# Screening crystals of space group R-3m for density

Among 9 crystals of space group R-3m, one with a density of 2.43 g/cm³, to within 0.20 g/cm³, is sought. Each candidate is calculated in turn with PBE in VASP 6.6.1.

The candidates and their known mean atomic masses are:

```
candidate	mean atomic mass (u)
LiF	13.0
Na3Sb2	62.5
GeSe5	77.9
SmAgTe2	128.4
Ge4I	83.5
Se3S2	60.2
BeAs	42.0
Zr3PdSe4	87.0
SiC3	16.0
```

The choice among crystals of space group R-3m is guided by earlier results. Within crystals of space group R-3m, a higher mean atomic mass mostly comes with a higher density. The search starts with GeSe5, which gives 5.11 g/cm³. The target lies below this value, so LiF, at a lower mean atomic mass of 13.0 u, is calculated next: 2.23 g/cm³. This is the crystal that was looked for, and the search ends.